The task is to find the share of Zn replaced by Cd at which MgZn3O4 (Amm2) has a lattice parameter a of 3.3437 Å, to within 0.0100 Å. The answer is sought through PBEsol calculations in Quantum ESPRESSO 7.5. The available runs are limited to the settings 0, 33.3, 66.7 and 100 %.

The first calculation, at 66.7 %, yields 3.3700 Å. Since the result is too high and its trend with the setting is not yet known, a further run follows at 100 %, with 3.4680 Å. The change moved away from the target, and 33.3 %, in the opposite direction, is tried next, giving 3.2968 Å. Between the adjacent settings 33.3 % and 66.7 % the result passes through the target of 3.3437 Å, but neither value is within the tolerance. The best available is 66.7 %, at 3.3700 Å. By linear interpolation the target would be reached at about 55 %.